The task is to find the share of S replaced by Se at which Cd2TeS (P3m1) has a density of 5.68 g/cm³, to within 0.01 g/cm³, using calculations with PBEsol in VASP. Only 0, 25, 50, 75 and 100 % are available as settings for the runs, and any answer must be chosen from among them.

We begin with a run at 25 %, which gives 5.53 g/cm³. The result falls short of the target. To find out which way to move, we need a second run, at 75 %, and this one gives 5.68 g/cm³. This result is within the tolerance, which completes the search.